In this exercise, the pressure is varied until the density of Cu3AsP (P-6m2) equals 5.82 g/cm³ within 0.02 g/cm³. The values are calculated with MACE-MPA-0 using MACE. The search is restricted to the settings at which runs can be performed, namely 0, 2, 4 and 8 GPa.

At 0 GPa, the initial run gives 5.56 g/cm³. Because pressure raises the density, a result that is too low tells us on which side of the current setting to look. The next run uses 2 GPa and yields 5.70 g/cm³. A linear estimate from the last two results places the target near 3.7 GPa. We therefore run at 4 GPa, the nearest setting available, and obtain 5.83 g/cm³. The result therefore meets the target within the tolerance. In total, three runs were needed.